This section seeks the share of Sb replaced by Sc that brings the lattice parameter a of BiSb3Te4Se2 (single layer) to 4.0909 Å within 0.0100 Å, using a series of PET-OMAD-S calculations in UPET. The set of settings at which calculations were possible is limited to 0, 33.3, 66.7 and 100 %.

The starting point is 100 %, for which the calculation returns 3.9963 Å.
A value that is too low at an extreme setting leaves only one direction open. Accordingly, 66.7 % was examined next, and it gave 4.0597 Å.
The last step moved the value in the right direction but not far enough, so the next calculation goes further, to 33.3 %. It gives 4.1099 Å.
Between the adjacent settings 33.3 % and 66.7 % the result passes the target of 4.0909 Å, but neither lies within the tolerance. The nearest result is that of 33.3 %, namely 4.1099 Å. By linear interpolation, the target would be reached at about 46 %.